Mean nearest-neighbour distance of crystals that contain nickel: search for a set value

We seek, among 11 crystals that contain nickel, one whose mean nearest-neighbour distance is 1.99 Å within 0.02 Å, calculating the mean nearest-neighbour distance of one candidate at a time with PET-OMat-S in UPET.

Already available for all candidates is the mean atomic mass:

| candidate | structure | mean atomic mass (u) |
|---|---|---|
| Fe3Ni2 | R-3m | 57.0 |
| Ni3Ru5 | Pmm2 | 85.2 |
| TiNiWMoGe8 | Pm | 80.6 |
| Ni3TeO6 | R3 | 40.0 |
| SrCaNi8Sn4 | I422 | 76.6 |
| Fe4CoNi5 | P4/mmm | 57.6 |
| Nb4Co4NiRu | P4/mmm | 76.7 |
| MgNi3O4 | Pm-3n | 33.0 |
| Al4Ni3Pt | R3 | 59.9 |
| Al2Ni3 | P4/mmm | 46.0 |
| Nb3NiSe6 | P6_322 | 81.1 |

Earlier results for crystals that contain nickel show that those with a higher mean atomic mass mostly have a larger mean nearest-neighbour distance. This guides the choice among the candidates.

Run 1, MgNi3O4: 1.96 Å.

Below the target, so the choice moves to a higher mean atomic mass. Al2Ni3 (46.0 u) gives 2.47 Å.

A straight line through the last two results puts the target at a mean atomic mass of about 33.8 u. Nearest among those left: Ni3TeO6 (40.0 u), which gives 1.99 Å.

This meets the target of 1.99 Å, so the search ends with this crystal.